**Searching crystals of two elements for a target volume per atom**

Which of 11 crystals of two elements has a volume per atom of 10.2 Å³, within 0.8 Å³? We calculate the volume per atom one candidate at a time with PBE+rVV10 in VASP. The following table gives the known mean atomic mass of each candidate.

| candidate | mean atomic mass (u) |
|---|---|
| SiC (zinc blende) | 20.05 |
| InAs (zinc blende) | 94.87 |
| TaS2 (CdI2 type) | 81.69 |
| GaP (wurtzite) | 50.35 |
| LaTe (rock salt) | 133.25 |
| MgO2 (Pa-3) | 18.77 |
| ScF3 (ReO3 type) | 25.49 |
| GaAs (zinc blende) | 72.32 |
| CdO (rock salt) | 64.20 |
| TmS (rock salt) | 100.50 |
| FeI2 (CdI2 type) | 103.21 |

Earlier results for crystals of two elements show that those with a higher mean atomic mass mostly have a larger volume per atom, which helps choose where to look next.

Our first calculation is for LaTe and gives 33.6 Å³. The value lies above the target, and ScF3, whose mean atomic mass of 25.49 u is lower, is tried next. The result is 16.7 Å³. The result is too high, so the next mean atomic mass should be lower. MgO2 has 18.77 u. It gives 9.6 Å³. That fits the target of 10.2 Å³, so this crystal is the answer.